The goal is to find, among 10 films with (001) faces, a crystal whose ionisation energy is 4.363 eV to within 0.090 eV. The ionisation energy was computed with PBE in the unnamed code, candidate by candidate.

Earlier calculations give the following mean nearest-neighbour distance for the candidates:

| candidate | crystal structure | film | mean nearest-neighbour distance (Å) |
|---|---|---|---|
| RbBiO2(001) | C2/c | 7.6 Å | 2.29 |
| In2WO6(001) | P4_2/mnm | 4.8 Å | 1.98 |
| PbSe(001) | rock salt | 12.5 Å | 2.89 |
| GaInO3(001) | C2/m | 11.9 Å | 1.92 |
| GeSnO4(001) | P2_1/c | 10.3 Å | 1.88 |
| RbCl(001) | rock salt | 13.4 Å | 3.32 |
| MgO(001) | rock salt | 17.0 Å | 2.12 |
| HfSe2(001) | P2_1/c | 13.2 Å | 2.61 |
| SiO2(001) | rutile | 16.2 Å | 1.74 |
| CdAs(001) | Pbca | 4.1 Å | 2.56 |

What helps here is that, in earlier results for films with (001) faces, a larger mean nearest-neighbour distance has mostly come with a lower ionisation energy. So the mean nearest-neighbour distance can guide which one to check.

1. The first calculation is for In2WO6(001). It gives 5.191 eV.
2. Since the result is above the target, I picked a crystal with a larger mean nearest-neighbour distance, RbBiO2(001) with 2.29 Å, and got 4.359 eV.

This crystal fits 4.363 eV, which means the search is over after two runs.